11 crystals of space group Pmmm are candidates. Goal: transverse speed of sound 1.353 km/s within 0.070 km/s. The transverse speed of sound of each is computed in turn with PET-MAD-S 1.6 in UPET.

The table below lists the volume per atom of every candidate, taken from earlier calculations.

| candidate | volume per atom (Å³) |
|---|---|
| CsSnI2Cl | 42.29 |
| CdHg2SnTe4 | 29.25 |
| TaVSi2 | 14.23 |
| CaZn2BiP | 23.36 |
| HfWO4 | 11.91 |
| Pb4SeS3 | 27.47 |
| NbVSi2 | 14.42 |
| ZrTi3Si4 | 15.42 |
| Y2ScInN4 | 13.42 |
| AlCuAgPt | 14.43 |
| TiTaW2 | 16.47 |

The choice relies on earlier results for crystals of space group Pmmm: where the volume per atom is larger, the transverse speed of sound is mostly lower. Candidate 1, TiTaW2: transverse speed of sound 1.944 km/s. Too high. Next is CaZn2BiP, with the larger volume per atom of 23.36 Å³, giving 2.196 km/s. The result for CaZn2BiP moved away from the target, against the rule of thumb. Volume per atom is not all that counts. The search continues. A candidate with a larger volume per atom should bring the value down. The next one is CdHg2SnTe4, whose volume per atom is 29.25 Å³, and it gives 1.540 km/s. A candidate with a larger volume per atom should bring the value down. The next one is CsSnI2Cl, whose volume per atom is 42.29 Å³, and it gives 1.336 km/s. This crystal satisfies the search for 1.353 km/s. Total: four runs.